You wanted to know at which biaxial strain in the (001) plane GaBP2 (P-4m2) has a band gap of 0.202 eV, to within 0.020 eV. I ran LDA in FLEUR at several settings to find out. The crystal structures were relaxed with PBEsol before these calculations. For the setting itself, the options are limited to 0, +1, +2 and +3 %.

At +2 %, the first result was 0.494 eV.

Too high, but with only one run I couldn't tell which way to move. A second run at +1 % gave 0.347 eV.

From a linear estimate through the last two runs, the target should be at about 0.0 %. At 0 %, the nearest available setting, the result was 0.198 eV.

This lands close enough to the target of 0.202 eV, and the search ended after three runs.